The question addressed here is what biaxial strain in the (010) plane gives YNbO4 (P2/c) a density of 5.644 g/cm³, within 0.010 g/cm³. It is answered by a sequence of PBEsol calculations in GPAW 26.7.0. Calculations are available only at the following settings: -2, -1, 0, +1 and +2 %.

Starting at 0 %, the value obtained is 5.704 g/cm³. So far the result is too high. It is known that stretching a crystal usually lowers its density. The search therefore moves to +2 %, which yields 5.582 g/cm³. A linear estimate based on the last two results places the target near +1.0 %. The closest setting that can be used is +1 %, and it yields 5.643 g/cm³. The result is within the tolerance, so no further run is needed. In total, three runs were made.